Biaxial strain in the (010) plane required for a target mean nearest-neighbour distance in NbMo3N4 (C2/m)

This memo describes a search for the biaxial strain in the (010) plane at which NbMo3N4 (C2/m) has a mean nearest-neighbour distance of 2.181 Å, within 0.001 Å. Each run is a calculation with PBE in the unnamed plane-wave code. Runs are possible at -1, -0.5, 0, +0.5 and +1 % and at no other setting.

A first run at 0 % gives 2.176 Å. So far the result is too low. It is known that stretching a crystal usually moves its atoms apart, and this points to +0.5 % as the next setting. That run gives 2.181 Å. This meets the tolerance, and no further runs are needed.